## A search for change in volume per atom among point defects in crystals that contain sulfur

Here we search 15 point defects in crystals that contain sulfur for a change in volume per atom of −0.981 %, to within 0.200 %. Each candidate is calculated in turn with PBE+D3(BJ), using VASP 6.6.1.

Each candidate's distance to the site's neighbours is available from earlier work, summarised here:

```
candidate    crystal structure                      defect  mean distance to neighbours (Å)
Ga3InS4                   P3m1  Si-doped, cell of 32 atoms                            2.269
WMoS4                    P-6m2                     11.1% V                            2.344
WMo3Se5S3                 P3m1                     11.1% N                            2.022
HfTiSe3S                  P3m1  As-doped, cell of 24 atoms                            2.555
GaInS2                   P-6m2                       25% P                            2.296
HfPtSe2S2                   Pm  Sb-doped, cell of 24 atoms                            2.935
Pt4Te3Se3S2               P3m1                      25% Cl                            2.674
Pt2Se3S                   P3m1                     16.7% I                            2.766
HfMoS4                   P-6m2                    6.25% Bi                            2.889
Al2SeS                     R3m  Cl-doped, cell of 32 atoms                            2.584
Sb2TeSeS                   R3m  Si-doped, cell of 35 atoms                            2.200
W2Mo2Se3S5                P3m1  As-doped, cell of 36 atoms                            2.537
W3MoSe6S2                 P3m1                    16.7% Sb                            2.877
Mo4Se7S                   P3m1  Cl-doped, cell of 36 atoms                            2.480
Ga2SeS                     R3m                      25% Cd                            2.508
```

Previous results for point defects in crystals that contain sulfur point to a simple pattern. Where the distance to the site's neighbours is larger, the change in volume per atom is mostly larger as well, and the search follows that. First up is W3MoSe6S2 with 16.7% Sb, which gives 1.459 %. Above target. Next is Cl-doped Mo4Se7S, chosen for its smaller distance to the site's neighbours (2.480 Å), and it gives −0.684 %. Using a linear estimate, a distance to the site's neighbours of about 2.425 Å should hit the target. The best match left is WMoS4 with 11.1% V, with 2.344 Å, and its result is −0.659 %. The result for WMoS4 with 11.1% V moved away from the target, against the rule of thumb, so distance to the site's neighbours is not all that counts. The search goes on. We need a lower result, which points to a smaller distance to the site's neighbours. GaInS2 with 25% P, with 2.296 Å, gives 0.421 %. Contrary to the rule of thumb, GaInS2 with 25% P moved the result away from the target. Other factors besides distance to the site's neighbours are at work, so the search continues. Since the target has been exceeded, WMo3Se5S3 with 11.1% N is chosen for its smaller distance to the site's neighbours of 2.022 Å, and it gives −1.071 %. That matches −0.981 % closely enough, so this crystal is the one.